Finding the biaxial strain in the (110) plane that gives Ca2OsH6 (Fm-3m) the volume per atom we want

Which biaxial strain in the (110) plane gives Ca2OsH6 (Fm-3m) a volume per atom of 10.332 Å³, to within 0.020 Å³? We find out by calculating with PBEsol in VASP. The settings we can actually compute are -1, 0, +1 and +2 %, and that is the full list.

Our first try is at -1 %, and it comes out at 10.032 Å³. Right now we are too low. Here the physics helps: stretching a crystal usually gives it more volume. That points us to +1 %, which gives 10.322 Å³. That is within the tolerance, so we stop here after two runs.